Here, 9 crystals of two elements are candidates. One of them should have a Debye temperature of 147.46 K, within 10.00 K. The candidates are calculated one by one with PBEsol, using VASP 6.6.1.

The mean nearest-neighbour distance of each candidate is known from earlier calculations. The values are listed below.

\begin{tabular}{lrr}
\hline
candidate & structure & mean nearest-neighbour distance (Å) \\
\hline
Al2Cu & I4/mcm & 2.51 \\
In2Co & I4/mcm & 2.65 \\
SiGe & R-3m & 2.37 \\
LiLa3 & Cu3Au type & 3.53 \\
FeN & I4/mmm & 2.00 \\
Si11Ge & Pmm2 & 2.36 \\
RuBi2 & Pnnm & 2.70 \\
FeO & I4/mmm & 2.07 \\
NbC & rock salt & 2.22 \\
\hline
\end{tabular}

The choice is guided by earlier results for crystals of two elements. In these, a larger mean nearest-neighbour distance mostly went with a lower Debye temperature. First, FeN is calculated. The result is 576.96 K. This is too high. So a crystal with a larger mean nearest-neighbour distance is taken next: RuBi2, with 2.70 Å. It gives 254.29 K. The value is too high. The next candidate, LiLa3, has a larger mean nearest-neighbour distance (3.53 Å). For it, 143.43 K is obtained. This crystal is accordingly the one looked for, and no further crystals are examined.